### A search among crystals with the wurtzite structure for a chosen electronic permittivity

The question was which of 11 crystals with the wurtzite structure has an electronic permittivity of 4.59, within 0.20. The electronic permittivity had to be calculated with PBE in Quantum ESPRESSO 7.5 for one candidate at a time.

As a starting point, here are the minimum direct gaps of the candidates from earlier calculations.

| candidate | minimum direct gap (eV) |
|---|---|
| BN | 8.24 |
| BeSe | 3.96 |
| LiI | 4.38 |
| AlN | 4.01 |
| MgTe | 2.37 |
| BeTe | 2.72 |
| BAs | 2.07 |
| AgI | 1.36 |
| AlP | 2.33 |
| BP | 2.74 |
| BeS | 5.09 |

In earlier results for crystals with the wurtzite structure, the minimum direct gaps and electronic permittivities mostly move in opposite directions, a larger minimum direct gap going with a lower electronic permittivity. I used this when choosing among the candidates. For MgTe, the first candidate, the result was 5.54. As the value was too high, I moved to BP, whose minimum direct gap of 2.74 eV is larger. It gave 9.06. With BP the result moved the wrong way, contrary to expectation from the minimum direct gap. Other factors evidently play a part, and I carried on with the search. To bring the value down, the next crystal needed a larger minimum direct gap. I took BN, with 8.24 eV, and the result was 4.61. The search can stop here, as this crystal matches the target value, 4.59.